Goal: a maximum atomic spin moment of 4.343 μB, to within 0.200 μB. The candidates are 9 crystals that contain mercury. r2SCAN calculations in the unnamed plane-wave code are run for one at a time. Earlier calculations give the mean nearest-neighbour distance of each candidate. The table lists them.

```
candidate          structure  mean nearest-neighbour distance (Å)
MnHg               CsCl type                               2.8839
MgCoHg2O4                 Cm                               2.0319
MnHg2ReO6              Fm-3m                               2.0813
Mg2CuHg3O6              C2/m                               1.9981
MnHgO3      cubic perovskite                               2.0359
NaEuInHg              P4/nmm                               3.2727
Mn2HgIr4Ge              R-3m                               2.5720
Mn2CdHgS4               P3m1                               2.4705
NaGdInHg              P4/nmm                               3.1769
```

Earlier results for crystals that contain mercury show a trend. Those with a larger mean nearest-neighbour distance mostly have a larger maximum atomic spin moment. This guides the choice.

For Mg2CuHg3O6, the first candidate, the calculation gives 0.686 μB.

That is too low. So a crystal with a larger mean nearest-neighbour distance comes next: MnHg, whose mean nearest-neighbour distance is 2.8839 Å. It gives 4.219 μB.

That is close enough to 4.343 μB. The search ends after two runs.